Calculations (PBEsol, VASP) are used to find at which share of In replaced by Al the bulk modulus of In2AsP (Pmn2_1) equals 79 GPa, to within 1 GPa. Runs are possible only at the following settings: 0, 25, 50, 75 and 100 %.

A first run at 25 % gives 65 GPa. Too low, but one run does not show which way to go. At 0 %, 58 GPa is obtained. The last two runs, joined by a straight line, put the target near 75 %. At 75 %, the nearest available setting, 74 GPa is obtained. A straight line through the last two runs reaches the target at about 98 %. The nearest available setting, 100 %, gives 79 GPa. The result lies within the tolerance of the target, so the search was ended after four runs.